The aim is a volume per atom of 8.632 Å³ for BN (P-6m2), within 0.020 Å³. The biaxial strain in the (0001) plane required is searched for with rev-vdW-DF2 in Quantum ESPRESSO. No settings other than -2.4, -1.6, -0.8 and 0 % were considered in the runs.

Starting at 0 %, a value of 8.913 Å³ is obtained. So far the value is too high. -0.8 % is tried next, since stretching a crystal usually gives it more volume. It gives 8.769 Å³. A linear estimate from the last two runs places the target at about -1.56 %, so the nearest available setting, -1.6 %, is used. It gives 8.623 Å³. The target of 8.632 Å³ is met within the tolerance, and the search is stopped.

The runs are summarised in the following table, in the order in which they were carried out.

```
strain (%)  volume per atom (Å³)
0                          8.913
-0.8                       8.769
-1.6                       8.623
```